Our question is this: which pressure brings the band gap of MgZnBrN (R3m) to 1.77 eV, to within 0.01 eV? To find out, we run calculations with r2SCAN+rVV10 in VASP. We can only run the calculations at the following settings: 0, 0.5, 1 and 1.5 GPa. Values in between are not available.

We start at 0 GPa and get 1.67 eV. Here is what we know so far: the first run used the end of the range, and its value is too low. The remaining settings all lie on one side of it. Trying 1 GPa next, we get 1.74 eV.

A linear estimate based on the last two runs points to about 1.43 GPa. At 1.5 GPa, the nearest available setting, the result is 1.77 eV. This falls within the tolerance, so the search is finished.

The table below lists every run described above, in the order in which it was made.

```
pressure (GPa)  band gap (eV)
0                        1.67
1                        1.74
1.5                      1.77
```